We want to know at which pressure the mean nearest-neighbour distance of Mo2P3F3 (Cmmm) comes to 2.095 Å, give or take 0.002 Å. The calculations were done with r2SCAN in the unnamed code. Keep in mind that we can run it at 0, 1.5, 3 and 6 GPa, and at no other setting.

I started at 0 GPa, which gave 2.132 Å. The value so far is too high. Since pressure usually brings the atoms closer together, the next setting belongs on the side that corrects this, so I tried 1.5 GPa, which gives 2.123 Å. Going by a straight line through the last two points, the target should be reached near 6.2 GPa. The nearest available setting, 6 GPa, gave 2.096 Å. That meets the target within the tolerance, so there was no need to go further. In all, the search used three runs.